Finding the share of Si replaced by Ge that gives Pt2Si (I4/mmm) the density we want

Which share of Si replaced by Ge gives Pt2Si (I4/mmm) a density of 14.898 g/cm³, to within 0.010 g/cm³? We find out by calculating with PBE in CP2K. The settings we can actually compute are 0, 25, 50, 75 and 100 %, and that is the full list.

Our first try is at 0 %, and it comes out at 14.641 g/cm³. Starting at an end of the range, we get a value that is too low. That leaves one direction to search in. 50 % comes next and gives 14.788 g/cm³. We move in the right direction, just not far enough. Next comes 100 %, and it gives 14.898 g/cm³. Close enough: the result sits within the tolerance, so the search ends here.